Suppose we need a crystal with an electron mean free path at 300 K of 16.37 nm, within 0.80 nm, from a set of 11 crystals of three elements. Calculations with r2SCAN in the unnamed code are done for one candidate after another. The following table gives the Fermi velocity of the candidates, as found in earlier calculations.

| candidate | structure | mean Fermi velocity (×10⁵ m/s) |
|---|---|---|
| LuZrN2 | R-3m | 8.360 |
| Ti2NiW | P4/mmm | 3.540 |
| NbWMo | I4mm | 8.179 |
| Ti2CN | P-6m2 | 4.608 |
| VMoC2 | P-3m1 | 3.018 |
| Mo2AlC | P-6m2 | 3.670 |
| TiTaAl2 | I4/mmm | 4.795 |
| TaNbMo | I4mm | 5.118 |
| BaAlGa | P-6m2 | 3.344 |
| CoAuSn2 | P-3m1 | 6.544 |
| Al2CoIr | Heusler | 3.427 |

For crystals of three elements, a higher Fermi velocity mostly goes with a longer electron mean free path at 300 K, as earlier results show. We use this to choose among the candidates.

1. For VMoC2, the first candidate, the result is 1.82 nm.
2. The result is too low. Following the rule of thumb, we pick TiTaAl2, which has a higher Fermi velocity of 4.795 ×10⁵ m/s, and obtain 7.93 nm.
3. The last two results, taken along a straight line, point to a Fermi velocity of about 7.250 ×10⁵ m/s. Among those left, CoAuSn2 with 6.544 ×10⁵ m/s is nearest, and it gives 9.64 nm.
4. That falls short, so a crystal with a higher Fermi velocity is next. For NbWMo, with a Fermi velocity of 8.179 ×10⁵ m/s, we find 25.20 nm.

A search of this kind can end without a result, and this one did. The rule that steered the search, together with the values already obtained, places the wanted Fermi velocity between 6.544 ×10⁵ m/s and 8.179 ×10⁵ m/s. None of the remaining candidates lies in that interval, and the closest result, 9.64 nm, belonged to CoAuSn2.